# A target band gap among crystals of space group F-43m

We have 13 crystals of space group F-43m. We want one whose band gap is 4.067 eV, give or take 0.200 eV. Candidates are calculated one by one with PBEsol in CP2K. The structures were relaxed beforehand with r2SCAN.

The known values of mean atomic mass for the candidates are as follows.

| candidate | mean atomic mass (u) |
|---|---|
| SrCaZrHfO6 | 49.3 |
| TiIrWMo | 130.0 |
| LiInAuSn | 109.4 |
| BaSrZrSnO6 | 53.1 |
| LiScAuSn | 91.9 |
| BaSrZrPbO6 | 61.9 |
| BaSrZrHfO6 | 59.1 |
| NaLuRhSb | 105.7 |
| BaSrZrGeO6 | 48.5 |
| BaSrHfNbO6 | 59.2 |
| Ta4InTe4Se4 | 128.1 |
| MgIn4HgS8 | 67.2 |
| BaNaTiNbO6 | 39.7 |

Earlier work on crystals of space group F-43m helps here. In those crystals, the band gap mostly falls as the mean atomic mass rises. So we pick candidates accordingly. LiInAuSn comes first. Its band gap is 0.000 eV. This is below the target. Next comes BaSrZrGeO6, whose mean atomic mass is lower: 48.5 u. It gives 4.031 eV. This is the crystal we were looking for.